For Si2GeSn (P-4m2), the biaxial strain in the (001) plane is sought at which the strain normal to the plane comes to 2.0 % (within 0.2 %). Calculations with LDA in VASP 6.6.1 were used for this. Calculations can be carried out at -2.4, -1.2, +1.2 and +2.4 % only.

At +1.2 %, a value of -1.0 % is obtained.

The value so far is too low. Since a crystal that is stretched in a plane usually gets thinner across it, the next run uses -2.4 %, which gives 2.0 %. The target of 2.0 % is thus met within tolerance, and the search stops here.